**Memo: band gap requirement and candidate selection among crystals of space group Cc that contain sulfur**

To find which of 11 crystals of space group Cc that contain sulfur reaches a band gap of 1.25 eV (within 0.10 eV), candidates were run one by one with PBE in the unnamed code. From earlier calculations, the volume per atom of each candidate is:

```
candidate,volume per atom (Å³)
Li2GeS3,20.8
Li2GeSeS2,21.9
Al2S3,22.5
Li2GeSe2S,23.0
Ga2Te2S,30.4
Ag2GeS3,22.9
Ga2S3,22.9
In2S3,28.1
ScBSO2,12.7
ScBS2O,15.1
GaCuSeS,20.8
```

Among crystals of space group Cc that contain sulfur, a larger volume per atom has mostly gone with a smaller band gap in earlier results, and the search uses this as a guide.

First up is ScBSO2, at 3.08 eV. With the result too high, the search moves to Li2GeSe2S, whose volume per atom is 23.0 Å³, a larger value. It yields 1.69 eV. From the last two results, a linear estimate calls for a volume per atom of roughly 26.3 Å³. Next is In2S3, with 28.1 Å³, returning 1.02 eV. Search status: closed without a match. Based on the results so far and the rule guiding the search, the wanted crystal should have a volume per atom between 23.0 Å³ and 28.1 Å³. None of the untried candidates falls in that range. The closest result was that of In2S3, at 1.02 eV.